### Searching films with (100) faces for a target surface energy

The target is a surface energy of 1.69 J/m², with a tolerance of 0.07 J/m², among 11 films with (100) faces. Each candidate is calculated in turn with PET-MAD-S 1.6+D3(BJ) in UPET. The table below lists the mean nearest-neighbour distance of each candidate, taken from earlier calculations.

| candidate | crystal structure | film | mean nearest-neighbour distance (Å) |
|---|---|---|---|
| ZnCd4Te4Se(100) | I-4m2 | 9.0 Å | 2.6794 |
| AlGa2Sb2As(100) | Imm2 | 8.6 Å | 2.5406 |
| Sc2InN3(100) | P2_1/m | 16.6 Å | 2.1817 |
| HfGeO4(100) | I-4m2 | 3.9 Å | 1.8588 |
| ZnCd2Te3(100) | I-4m2 | 6.9 Å | 2.6991 |
| HfO2(100) | P4_2/nmc | 19.7 Å | 2.0422 |
| Al2GaIn2Sb5(100) | Imm2 | 6.8 Å | 2.6753 |
| NbVBi2O8(100) | I-4m2 | 11.1 Å | 1.8614 |
| Si2CN4(100) | Aea2 | 13.8 Å | 1.4789 |
| ScVSi2(100) | Pmn2_1 | 5.4 Å | 2.4678 |
| Zn3SeS2(100) | Imm2 | 9.6 Å | 2.3022 |

Guided by earlier results for films with (100) faces, the search assumes that a larger mean nearest-neighbour distance mostly means a lower surface energy. First in line is ZnCd4Te4Se(100), with a surface energy of 0.41 J/m². Since the value is below the target, a candidate with a smaller mean nearest-neighbour distance is chosen: HfO2(100), at 2.0422 Å. Its result is 1.71 J/m². Here the search is complete. This is the crystal that matches 1.69 J/m².